Search over share of Y replaced by Ti for a target Debye temperature of YN (rock salt)

It is to be determined at which share of Y replaced by Ti the Debye temperature of YN (rock salt) is 821 K, with a tolerance of 10 K. PBEsol calculations in Quantum ESPRESSO are used for this. For this question, results can be obtained at 0, 25, 75 and 100 % only.

A first run was made at 0 %, giving 628 K. The first run used an extreme setting and gave too low a value. The search can therefore proceed in one direction only, and 75 % is selected next. The result is 823 K. The result lies within the tolerance of the target, and no further runs are made. In total, two runs were required.